The aim is to find which of 16 crystals of three elements has a mean nearest-neighbour distance of 2.0548 Å to within 0.0400 Å. Candidates are taken one at a time and calculated with PET-OMat-S in UPET. Each candidate's mean atomic mass is already available and is shown in the table.

| candidate | mean atomic mass (u) |
|---|---|
| Sn3SeS2 (P-3m1) | 83.2 |
| NiAuSi4 (P4/mmm) | 61.3 |
| Na2In3Sn3 (Pmmm) | 93.3 |
| Hf3VB4 (Pm) | 78.7 |
| KNbF6 (P4_2/mcm) | 30.7 |
| Zr2HfN3 (P-6m2) | 67.2 |
| RuWN2 (Cc) | 78.2 |
| HfMoSi (Ima2) | 100.8 |
| Si2Ge5C5 (Pm) | 39.9 |
| Al2BN3 (I-4m2) | 17.8 |
| SrMn2O4 (I4_1/a) | 37.4 |
| Fe3Co3Pd (R3) | 64.4 |
| ScAl2N3 (P3m1) | 23.5 |
| MgMnTe2 (P3m1) | 83.6 |
| Sc5RuN6 (P-3m1) | 34.2 |
| LiDySe2 (R-3m) | 81.8 |

Earlier results for crystals of three elements show that those with a higher mean atomic mass mostly also have a larger mean nearest-neighbour distance. We used this to guide the choice of candidates.

For Hf3VB4, the first candidate, the calculated mean nearest-neighbour distance is 2.1231 Å. To bring the value down, we take RuWN2, which has a lower mean atomic mass (78.2 u). This gives 2.0455 Å. This is within the tolerance of the target value, so this crystal is the one we wanted and no further candidates need to be checked.